A band gap of 1.047 eV, to within 0.070 eV, is the aim of a search among 10 crystals that contain indium. Candidates are calculated one at a time with PBEsol in GPAW. Structures relaxed previously with r2SCAN were used for these calculations. The table below gives the mean atomic mass, which is known beforehand for each candidate.

| candidate | mean atomic mass (u) |
|---|---|
| Al5InAs3P3 (Cm) | 47.3 |
| InGaZnO4 (R3m) | 44.8 |
| Ga4In2Sb3As3 (P3m1) | 91.5 |
| ScIn3O6 (Pc) | 48.5 |
| Al2In4As3P3 (Cm) | 69.2 |
| Zn2Al3InO8 (Cm) | 32.5 |
| AlIn3P4 (Pm) | 61.9 |
| Be3InBi2P (P-6m2) | 84.4 |
| InAgSe2 (I4/mcm) | 95.2 |
| AlGaIn4Sb2P4 (Cm) | 77.0 |

Earlier results for crystals that contain indium show that a higher mean atomic mass mostly goes with a smaller band gap. This is used to guide the choice. Al2In4As3P3 is calculated first and yields 0.595 eV. The result falls short of the target, and a candidate with a lower mean atomic mass is therefore chosen, namely ScIn3O6 (48.5 u). It yields 1.848 eV. From a linear estimate through the last two results, the target corresponds to a mean atomic mass of about 61.7 u. The closest remaining candidate is AlIn3P4, with 61.9 u, which yields 1.060 eV. The target value of 1.047 eV is reached with this crystal, after three runs in total.